Screening films that contain zinc for a target surface energy

Using SevenNet with SevenNet-0, candidates from 10 films that contain zinc are calculated one by one until one has a surface energy of 0.38 J/m² within 0.02 J/m². From earlier calculations, each candidate has a known mean nearest-neighbour distance:

| candidate | crystal structure | film | mean nearest-neighbour distance (Å) |
|---|---|---|---|
| Zn5Se2S3(11-20) | R3m | 5.8 Å | 2.32 |
| Zn2SiO4(110) | I-42d | 12.4 Å | 1.73 |
| ZnCoSO(11-20) | P3m1 | 5.2 Å | 2.00 |
| Li3ZnSn(11-20) | R3m | 6.8 Å | 2.72 |
| ZnSnO3(0001) | R-3 | 14.3 Å | 2.02 |
| ZnGaAgSe3(010) | Cm | 10.0 Å | 2.46 |
| Zn2CdO3(010) | Imm2 | 15.3 Å | 2.01 |
| Zn3CdHgS5(11-20) | R3m | 5.9 Å | 2.37 |
| ZnF2(001) | rutile | 6.3 Å | 1.94 |
| ZnCuTe2(11-20) | P3m1 | 4.1 Å | 2.54 |

For films that contain zinc, a larger mean nearest-neighbour distance has mostly gone with a lower surface energy in earlier results. The choice is guided by that.

Starting with ZnF2(001) gives 0.56 J/m². That is too high, so a crystal with a larger mean nearest-neighbour distance is next: Zn5Se2S3(11-20), whose mean nearest-neighbour distance is 2.32 Å. It gives 0.39 J/m². With a result matching 0.38 J/m², this crystal is the one looked for. It took two runs.